# Determination of the uniaxial strain along z yielding a specified pressure for AlN (wurtzite)

For AlN (wurtzite), the uniaxial strain along z that brings the pressure to 6.1 GPa within 0.2 GPa was sought through calculations with LDA in the unnamed code. Only the values -3, -2.4, -1.8, -1.2 and -0.6 % can be sampled in the calculations.

Initially, a value of 1.2 GPa was obtained at -0.6 %.
The result up to this point was too low. This, together with the fact that stretching a crystal lowers the pressure in it, led to -1.8 % being calculated next, and 3.7 GPa was obtained.
According to a straight line through the two latest results, the target lies at about -2.95 %. At -3 %, the nearest possible setting, 6.2 GPa was obtained.
As this falls within the tolerance, no further settings were examined.

The calculations described above are collected in the table that follows, in the order in which they were made.

```
strain (%)  pressure (GPa)
-0.6                   1.2
-1.8                   3.7
-3                     6.2
```